Tuning the density of In2TlP3 (P3m1) by strain along [1-100] under uniaxial stress

Calculations with PBEsol, run in the unnamed plane-wave code, were set up to find the strain along [1-100] under uniaxial stress at which the density of In2TlP3 (P3m1) reached 5.50 g/cm³, give or take 0.01 g/cm³. Only a fixed set of settings was available for the simulations: 0, +1.5, +3 and +4.5 %.

The initial run was made at +3 % and gave 5.55 g/cm³. With the current value too high, the search drew on a basic fact: stretching a crystal usually lowers its density. Following it, the next run was made at +4.5 % and gave 5.51 g/cm³. This result fell within the tolerance, so no further runs were needed. In all, the search took two runs.